This search concerns AlGaSbAs (R3m). We want the pressure at which its density is 4.860 g/cm³, within 0.010 g/cm³. All runs use PET-MAD-S 1.6 in UPET. Only the settings 0, 1, 2 and 3 GPa can be used for the runs.

The search starts at 0 GPa, with a result of 4.713 g/cm³. The current value is too low. Because pressure raises the density, the next setting is 1 GPa. This run gives 4.791 g/cm³.

We draw a straight line through the last two results. It meets the target at about 1.9 GPa. We run at 2 GPa, the closest setting we have, and get 4.865 g/cm³. This is within the tolerance, so the search ends.